### Search among crystals that contain gold for a target effective electron mass

This entry searches 10 crystals that contain gold for one with an effective electron mass of 0.347 mₑ, within 0.010 mₑ. Candidates are calculated one by one with PBE+D3(BJ) in GPAW.

The band gap of each candidate is known from earlier calculations. The table lists them.

\begin{tabular}{lrr}
\hline
candidate & structure & band gap (eV) \\
\hline
Au2PH2Cl & Pm & 0.6 \\
BaAuTeF & P4/nmm & 0.7 \\
AuI & P4\_2/ncm & 1.3 \\
Au4Br3Cl & Imm2 & 1.8 \\
AuBiCl4 & Cmmm & 0.9 \\
InAuBr4 & C2/m & 0.5 \\
AlAuCl4 & C2/m & 1.5 \\
CsAu & CsCl type & 0.9 \\
LiAuIBr & P3m1 & 0.7 \\
AlAuSe2 & Pmn2\_1 & 0.4 \\
\hline
\end{tabular}

In earlier data on crystals that contain gold, candidates whose band gap is larger mostly also have an effective electron mass that is larger. The next pick relies on this.

Run 1 is AuBiCl4. Its effective electron mass comes out as 0.448 mₑ. That is too high. So the next candidate has a smaller band gap: Au2PH2Cl, with 0.6 eV. It gives 0.242 mₑ. This is too low. The next candidate is BaAuTeF, whose band gap is larger, at 0.7 eV. It gives 0.352 mₑ. Result: BaAuTeF, with 0.352 mₑ. This meets the target.